How the biaxial strain in the (11-20) plane can be chosen to give NbN (NiAs type) a set minimum optical phonon frequency

Our aim is to find the biaxial strain in the (11-20) plane at which NbN (NiAs type) has a minimum optical phonon frequency of 166.99 cm⁻¹, within 0.40 cm⁻¹. To this end we carry out a series of r2SCAN calculations in the unnamed code. The only settings at which we can run the calculation are -0.5, 0, +0.5 and +1 %.

At -0.5 %, the first calculation gives a value of 175.41 cm⁻¹. A value that is too high at an end of the range tells us which way to go, since settings exist on one side only. The next step is +0.5 %, and this run gives 171.19 cm⁻¹. Since the last step helped but did not reach the target, we go further, to +1 %, where the calculation gives 166.86 cm⁻¹. The result therefore lies close enough to the target of 166.99 cm⁻¹, and we stop after three runs.